## Screening crystals of space group R-3m that contain sulfur for a target longitudinal speed of sound

The goal is a longitudinal speed of sound of 2.99 km/s, to within 0.03 km/s, among 9 crystals of space group R-3m that contain sulfur. Candidates are calculated one after another with PET-MAD-S 1.6 in UPET 0.3.1.

The candidates and their known mean atomic mass:

| candidate | mean atomic mass (u) |
|---|---|
| Hg2SeS | 128.1 |
| RbYS2 | 59.6 |
| Ge2SeS | 64.1 |
| ZnPbS2 | 84.2 |
| Ti3PtS8 | 49.6 |
| TiSn3S8 | 55.0 |
| MgPbS2 | 73.9 |
| GeSnS2 | 63.9 |
| In2CS | 68.4 |

In earlier results for crystals of space group R-3m that contain sulfur, mean atomic masses and longitudinal speeds of sound mostly move in opposite directions: a higher mean atomic mass, a lower longitudinal speed of sound. The selection follows this trend.

First run: Ti3PtS8, giving 4.63 km/s.

Too high, so next comes a crystal with a higher mean atomic mass: ZnPbS2, at 84.2 u. It gives 3.96 km/s.

Above the target. Next is Hg2SeS, whose mean atomic mass is higher at 128.1 u, with a result of 3.01 km/s.

This crystal matches the target value 2.99 km/s, so the search stops after three runs.